### Share of Se replaced by S needed for a chosen lattice parameter c in Sb2Se3 (Pnma)

Goal: find the share of Se replaced by S that gives Sb2Se3 (Pnma) a lattice parameter c of 10.75 Å, to within 0.02 Å. Each run is a SevenNet-0+D3(BJ) calculation in SevenNet 0.13.0. We can only run the calculations at 0, 16.7, 50, 75 and 100 %.

We start at 100 %. The result is 10.68 Å. The first run used an end setting and gave a value that was too low. Only settings on one side remain. The next is 50 %, which gives 10.97 Å. At 50 % and 100 % the value is on opposite sides of the target. A run at 75 % gives 10.75 Å. This is within the tolerance, so the search ends.